Finding the biaxial strain in the (001) plane at which GeSnO4 (Cmmm) reaches a wanted band gap

Using Elk 10.4.9 with AM05, we search for the biaxial strain in the (001) plane at which the band gap of GeSnO4 (Cmmm) equals 0.92 eV, allowing 0.01 eV. Structural relaxation was done separately, with PBEsol. Runs can be performed at 0, +1, +2 and +3 %, but not at any intermediate setting.

Our first run is at +3 % and gives 0.77 eV. A value that is too low at an end setting leaves only one direction open. Moving that way, we try +1 % next and find 0.92 eV. This is within the tolerance, so the search ends here after two runs.